Finding the strain along [0001] under uniaxial stress that gives YScAl2In2N6 (P3m1) the wanted volume per atom

I looked for the strain along [0001] under uniaxial stress that brings the volume per atom of YScAl2In2N6 (P3m1) to 10.96 Å³, within 0.01 Å³, using PET-OMAD-S+D3(BJ) in UPET. The calculations can only be done at -0.5, 0, +0.5 and +1 %. Any answer has to come from that set.

The first setting tried is +1 %, which gives 10.99 Å³. The value so far is too high. Since stretching a crystal usually gives it more volume, the next setting to try is +0.5 %, which gave 10.96 Å³. That sits within the tolerance of the target, so no further runs are needed. Total: two runs.